The task is to find the biaxial strain in the (0001) plane at which TcN (NiAs type) has a Fermi velocity of 5.30 ×10⁵ m/s, within 0.04 ×10⁵ m/s, using PBE in VASP. The choice is limited to -1.2, 0, +1.2 and +2.4 %, since runs are possible only there.

The first result, at 0 %, is 5.42 ×10⁵ m/s.

The value is too high. With one run the direction is unknown, so a second is made at +1.2 %, giving 5.33 ×10⁵ m/s. This is within the tolerance, so the search ends after two runs.